Calculations with MACE-MPA-0 in MACE were used to find the pressure at which AlCuTe2 (P3m1) attains a density of 5.45 g/cm³, within 0.03 g/cm³. Runs are restricted to the settings 0, 2, 4 and 6 GPa.

Initially, a value of 5.10 g/cm³ was obtained at 0 GPa. The result up to this point was too low. This, together with the fact that pressure raises the density, led to 2 GPa being calculated next, and 5.30 g/cm³ was obtained. According to a straight line through the two latest results, the target lies at about 3.5 GPa. At 4 GPa, the nearest possible setting, 5.47 g/cm³ was obtained. With this, the target was reached to within the tolerance after three runs in total.